Which of 14 films with (010) faces has an ionisation energy of 1.52 eV, within 0.20 eV? The ionisation energy is calculated with RPBE in SIESTA, one candidate at a time. All calculations start from structures relaxed earlier with PBEsol.

Previous calculations provide the following band gap for the candidates.

| candidate | crystal structure | film | band gap (eV) |
|---|---|---|---|
| GeSn2N4(010) | P2_1/m | 6.6 Å | 0.462 |
| TiO2(010) | P2_1/c | 7.3 Å | 1.929 |
| Sr2Si(010) | Pnma | 10.2 Å | 0.497 |
| AlInO3(010) | Cc | 6.1 Å | 2.169 |
| NbVO5(010) | Cm | 5.6 Å | 1.795 |
| MgZn3O4(010) | Cm | 6.5 Å | 2.128 |
| ScInN2(010) | Pna2_1 | 10.6 Å | 1.838 |
| ZnGeN2(010) | P2_1/c | 6.4 Å | 1.680 |
| NbGaO4(010) | Cmmm | 10.0 Å | 1.654 |
| HfSnO4(010) | P2_1/m | 3.5 Å | 2.958 |
| PbSO3(010) | P2_1/m | 5.3 Å | 3.376 |
| AgPS3(010) | C2/m | 6.7 Å | 1.913 |
| YScN2(010) | C2/m | 5.0 Å | 0.240 |
| Si2GeC(010) | Cm | 6.8 Å | 0.331 |

Previous results on films with (010) faces indicate that the ionisation energy is mostly higher when the band gap is larger. This trend directs the search.

First, PbSO3(010) is calculated. Result: 5.91 eV.

The result exceeds the target. Next comes Sr2Si(010), whose band gap is smaller at 0.497 eV. Result: 1.49 eV.

With this result inside the tolerance, the crystal is identified and the search is complete after two runs.